Among 15 crystals of space group P2/m, a crystal with a density of 12.65 g/cm³, within 0.40 g/cm³, is sought. The candidates are calculated individually with PBE in SIESTA 5.4.2.

Known values of mean atomic mass for the candidates are listed in the following table.

```
candidate    mean atomic mass (u)
Y2ScAlN4                       38
NiPtMo2                       111
Co3NiTe4                       93
ZrWMo2N4                       65
AlCd2AgO4                      53
CoPd2RuSi8                     50
ZrSi3O8                        25
Hf3Ti3CN5                      63
Hf2TiTaN4                      80
TiW7                          167
Cu5Pt                          85
Hf4Ta3NbRe4                   175
Mg3ZnCdO5                      33
ZnCd5O6                        60
ZrTi3O8                        30
```

Among crystals of space group P2/m, a higher mean atomic mass has in earlier results mostly gone together with a higher density. The search makes use of this tendency. The first result, for Hf4Ta3NbRe4, is 15.51 g/cm³. The result is too high, so a crystal with a lower mean atomic mass is taken next: TiW7, with a mean atomic mass of 167 u. It gives 17.14 g/cm³. TiW7 does not follow the expected trend: its result lies further from the target. This shows that mean atomic mass is not all that counts. The search continues. Since the value exceeds the target, the next candidate has a lower mean atomic mass. This is NiPtMo2 (111 u), which yields 12.69 g/cm³. Since the value is sufficiently close to the target of 12.65 g/cm³, this is the crystal that was being looked for. The search required three runs.